Which of 12 crystals of space group P3m1 has a volume per atom of 24.5 Å³, within 0.9 Å³? The volume per atom is calculated with optB88-vdW in CP2K, one candidate at a time. The table gives the mean atomic mass of every candidate, already known before the search.

```
candidate    mean atomic mass (u)
InBN2                          38
NbWSe2S2                       83
AgBiNF                         87
AuBiNF                        110
ZrSeS                          67
In2SbP                         96
InAlSb2                        96
Nb2Mo2CN3                      54
ZnCd2Hg3Te6                   138
Sn3Se5S                        87
ZnCdAsCl                       72
Ta2Si4Ge3C3                    61
```

In earlier results for crystals of space group P3m1, a larger volume per atom was mostly found together with a higher mean atomic mass. This steers the choice.

Started with In2SbP. Its volume per atom comes out at 31.7 Å³. That is above the target. Moved to a lower mean atomic mass with ZnCdAsCl, at 72 u. Result: 27.3 Å³. From a linear estimate the target should lie at a mean atomic mass of about 57 u. The nearest candidate still untried is Nb2Mo2CN3, at 54 u, which gives 10.9 Å³. Linear estimate from the last two results: target near a mean atomic mass of 69 u. Closest remaining candidate is ZrSeS (67 u). Result: 24.5 Å³. This is the crystal sought (target 24.5 Å³). Search stopped after four runs.